For SrTiO3 (I4/mcm), the biaxial strain in the (001) plane is varied until the band gap comes within 0.01 eV of 2.11 eV. All runs use revPBE in FLEUR. The geometries used here come from an earlier relaxation with PBE. The choice of setting is limited to -3.6, -2.4, -1.2 and 0 %.

The search starts at 0 %. The result there is 1.93 eV. An extreme setting was tried first. The value it gave was too low. Only one direction is left open. With −1.2 %, the value is 2.01 eV.

The next setting comes from a straight line through the last two runs, which gives about −2.7 %. The nearest available choice is −2.4 %. The run there gives 2.10 eV. The search ends here, after three runs. The result is within the tolerance.